## Pressure as a route to a target lattice parameter a in SrNi2Ge2 (I4/mmm)

Task: find the pressure that gives SrNi2Ge2 (I4/mmm) a lattice parameter a of 4.1864 Å, within 0.0090 Å. The answer comes from PBE calculations done in VASP 6.6.1. Only 0, 3, 6 and 9 GPa are possible as settings for the runs.

Starting at 0 GPa, the calculation gives 4.2019 Å. So far the result is too high. It is known that pressure usually shortens the lattice parameters. This points to 6 GPa as the next setting, which gives 4.1190 Å. Since the target falls between the values at 0 GPa and 6 GPa, the next setting is 3 GPa. It gives 4.1578 Å. The target of 4.1864 Å falls between two neighbouring settings, 0 GPa and 3 GPa. Neither result is close enough. The closer of the two is 0 GPa, which gives 4.2019 Å. Drawing a straight line between the results, the target corresponds to about 1.1 GPa.